**Search among crystals of space group P4/mmm for a given maximum zone-centre phonon frequency without LO shift**

A maximum zone-centre phonon frequency without LO shift of 279.0 cm⁻¹, within 20.0 cm⁻¹, is the target for a search among 12 crystals of space group P4/mmm. The calculations use PBEsol in VASP, one candidate after another. The mean nearest-neighbour distance of each candidate is known from earlier calculations and is listed below.

\begin{tabular}{lr}
\hline
candidate & mean nearest-neighbour distance (Å) \\
\hline
LuAlIn2 & 3.1073 \\
Al3RhIr2 & 2.5800 \\
CaMgCl4 & 2.7722 \\
TiTaB2 & 2.2625 \\
LuMgNO & 2.2295 \\
FePbO2 & 2.3787 \\
IrRuSi2 & 2.5453 \\
FeAuPt2 & 2.7453 \\
Ti2TaMo3 & 2.7255 \\
LiZnH2 & 1.9051 \\
HfTa3C4 & 2.2273 \\
SrZrSO2 & 2.3372 \\
\hline
\end{tabular}

For crystals of space group P4/mmm, earlier results link a larger mean nearest-neighbour distance to a lower maximum zone-centre phonon frequency without LO shift in most cases. The choice of the next candidate follows this trend.

The search starts with SrZrSO2, which gives 454.1 cm⁻¹. To lower the result, a crystal with a larger mean nearest-neighbour distance is taken: Al3RhIr2 (2.5800 Å). Its result is 429.2 cm⁻¹. The value is too high. With a larger mean nearest-neighbour distance of 2.7453 Å, FeAuPt2 is next and gives 187.2 cm⁻¹. Drawing a straight line through the last two results gives a mean nearest-neighbour distance of about 2.6826 Å. Ti2TaMo3, with 2.7255 Å, lies nearest and yields 260.8 cm⁻¹. This crystal meets the target of 279.0 cm⁻¹ within the tolerance and is the one that was looked for.